The task: find one of 13 crystals of space group P4/mmm whose density is 5.688 g/cm³, within 0.200 g/cm³. We calculate candidates one by one with PET-OMat-S in UPET 0.3.1. Each candidate comes with a known mean atomic mass, listed below.

| candidate | mean atomic mass (u) |
|---|---|
| Ca4Mn2Al2O11 | 26.32 |
| Mn2AuSi | 83.73 |
| MnAl2Fe | 41.19 |
| KNb4O5F | 46.34 |
| Pd2SiGe | 78.39 |
| GaPt | 132.40 |
| Ba2NbSnO6 | 58.23 |
| Zn2TeSe | 84.33 |
| VPb2SbO6 | 68.31 |
| MnCo3 | 57.93 |
| La2AlFeO6 | 45.66 |
| Mo2GeSnO8 | 42.60 |
| Zn3SnSe4 | 78.84 |

We draw on earlier results for crystals of space group P4/mmm. In these, a higher mean atomic mass mostly means a higher density. That steers the choice.

We start with VPb2SbO6. The result is 8.511 g/cm³. The result lies above the target. The next candidate needs a lower mean atomic mass. We take MnAl2Fe (41.19 u) and get 5.538 g/cm³. This is the crystal we are looking for, so the search ends.